Screening crystals of space group I-42m for a target band gap

Question: which of 10 crystals of space group I-42m reaches a band gap of 5.5 eV, to within 0.1 eV? Candidates are run one after another with HSE06@PBE in GPAW 26.7.0. Before these calculations, all structures had been relaxed with PBEsol.

The mean atomic mass is already known for every candidate and is listed below.

| candidate | mean atomic mass (u) |
|---|---|
| BaAl2SnO6 | 40.6 |
| Al4Sb3P | 63.0 |
| Ba6SiGeO10 | 60.3 |
| BaZrAl2O6 | 37.9 |
| AlIn3P4 | 61.9 |
| LaYAl2O6 | 37.8 |
| SrCaPb2O6 | 63.8 |
| Rb2AlInSe4 | 78.6 |
| Pt4TeS3 | 125.5 |
| BaAg2GeS4 | 69.2 |

In earlier results for crystals of space group I-42m, the ones with a higher mean atomic mass have mostly had a smaller band gap. We use this to pick the next candidate.

We start with Al4Sb3P, which gives 1.6 eV. That is too low, so next comes a crystal with a lower mean atomic mass: LaYAl2O6, at 37.8 u. It gives 5.5 eV. That fits, so the search stops with this crystal.